Calculations with PBE in Quantum ESPRESSO determine the pressure at which the density of PbZrO3 (cubic perovskite) comes to 8.243 g/cm³, within 0.030 g/cm³. The accessible settings are limited to 0, 4, 8 and 12 GPa.

The search begins at 0 GPa, giving 7.855 g/cm³.

Because pressure raises the density, a value that is too low calls for a move to 8 GPa. That setting gives 8.226 g/cm³. The target 8.243 g/cm³ is met within the tolerance, which ends the search after two runs.